Using MACE at the MACE-MPA-0 level, we searched for the biaxial strain in its plane giving Ge2TeSeS2 (single layer) a film height of 3.42 Å, within 0.01 Å. Only -1.6, -0.8, 0, +0.8 and +1.6 % can be used as settings for the runs.

The first run, at 0 %, gives 3.37 Å.

Too low, but a single run gives no direction, so we added a run at -1.6 %. It gives 3.42 Å. That falls within the tolerance, which ends the search after two runs.